For RuO4 (C2/c), which biaxial strain in the (001) plane gives a density of 3.64 g/cm³? Within 0.01 g/cm³ is close enough. Calculations with rev-vdW-DF2 in VASP 6.6.1 will tell. We can only run the calculations at -2, -1, 0, +1 and +2 %.

We start at 0 %. The result is 3.58 g/cm³.

So far the value is too low. Since stretching a crystal usually lowers its density, the search moves to −1 %. The result is 3.64 g/cm³. This is within the tolerance, so the search ends.